Which of 13 crystals that contain lanthanum has a maximum zone-centre phonon frequency without LO shift of 248 cm⁻¹, within 20 cm⁻¹? We calculate the maximum zone-centre phonon frequency without LO shift one candidate at a time with MACE-MPA-0 in MACE 0.3.16.

Previously calculated volumes per atom of the candidates are given below.

| candidate | structure | volume per atom (Å³) |
|---|---|---|
| La3Al2BiO9 | P4/mmm | 13.12 |
| SrLaAlO4 | I4mm | 12.89 |
| LaScCO | R3m | 15.28 |
| LaGaGe | I-4m2 | 23.56 |
| La2NbCoS6 | P4/mmm | 20.43 |
| La3TiAl2O9 | P4/mmm | 11.52 |
| LaYSb2Te2 | P4mm | 30.22 |
| RbLaPdO3 | Imm2 | 16.42 |
| La2SnPbO6 | R-3 | 16.70 |
| La2PdPtSi4 | Amm2 | 19.92 |
| LaNdO3 | P3m1 | 16.07 |
| La2AlGaS6 | P4/mmm | 20.78 |
| LiLaCdP2 | Pmmm | 20.27 |

For crystals that contain lanthanum, earlier results link a larger volume per atom mostly to a lower maximum zone-centre phonon frequency without LO shift. This guides the selection.

The calculation begins with LiLaCdP2 and yields 333 cm⁻¹. Too high. A larger volume per atom is needed, so LaGaGe (volume per atom 23.56 Å³) is calculated, giving 239 cm⁻¹. This is the crystal sought, found after two runs.